Out of 15 crystals of space group Amm2 that contain oxygen, we want the one with an effective electron mass of 1.61 mₑ, within 0.05 mₑ. Candidates are calculated in turn with mBJ, using VASP 6.6.1. The crystal structures were relaxed beforehand with PBEsol, a different method from the one used here.

We already have the band gap for all candidates from earlier calculations. Here they are.

| candidate | band gap (eV) |
|---|---|
| BaSrZr2O6 | 4.282 |
| SrCaTi2O6 | 3.064 |
| Ba2SrTi3O9 | 2.957 |
| RbK2Ta3B2O12 | 4.070 |
| Mg3ZnS3O | 3.745 |
| SrCaZr2O6 | 4.579 |
| Rb2KTa3B2O12 | 4.029 |
| SrCdS2O8 | 6.214 |
| ZrHfSn2Pb4O12 | 3.389 |
| SrTi2PbO6 | 2.804 |
| TaNbAg2O6 | 2.339 |
| SrTi2SnO6 | 1.895 |
| Ba2ScNbO6 | 2.112 |
| Ti2TlSbO6 | 1.789 |
| Mg3ZnSO3 | 3.015 |

For crystals of space group Amm2 that contain oxygen, earlier results point to a pattern: when the band gap is larger, the effective electron mass is mostly smaller. We choose candidates with that in mind. The first calculation, for Rb2KTa3B2O12, gives an effective electron mass of 0.73 mₑ. Since that is too low, we choose Ti2TlSbO6, with a smaller band gap of 1.789 eV, and obtain 1.64 mₑ. This is the crystal we were after, found after two runs.